For As4Se4I2BrCl (single layer), we want an effective hole mass of 1.393 mₑ (within 0.020 mₑ) and ask which strain along a shortest lattice vector under uniaxial stress gives it. Calculations with PBEsol in SIESTA were used to find out. Only the settings 0, +0.75, +1.5 and +2.25 % were possible for the runs.

The first run, at 0 %, gives 1.192 mₑ. The value from the first run, at the extreme setting, was too low. With only one direction left to go, we moved on to +0.75 %. This run gave 1.284 mₑ. A linear estimate based on the last two runs gives about +1.64 %. We ran +1.5 %, as close to that as possible, and obtained 1.383 mₑ. This meets the target of 1.393 mₑ within the tolerance, which ends the search.